The task: find the strain along [0001] under uniaxial stress at which CdSe (wurtzite) has a maximum zone-centre phonon frequency without LO shift of 183.4 cm⁻¹, give or take 0.5 cm⁻¹. Calculations with PBEsol, run in VASP, will answer it. In this tutorial, the only settings we can run are -2, -1, 0, +1 and +2 %.

Our first try is at 0 %, and it gives 184.8 cm⁻¹. This value is above the target, and one point alone does not show the direction to move. A second run at +1 % gives 182.5 cm⁻¹. Here no available setting hits the target. Between 0 % and +1 %, two neighbours, the results fall on either side of 183.4 cm⁻¹, and both miss the tolerance. The nearest result comes from +1 %: 182.5 cm⁻¹. A straight-line estimate puts the target at about +0.6 %.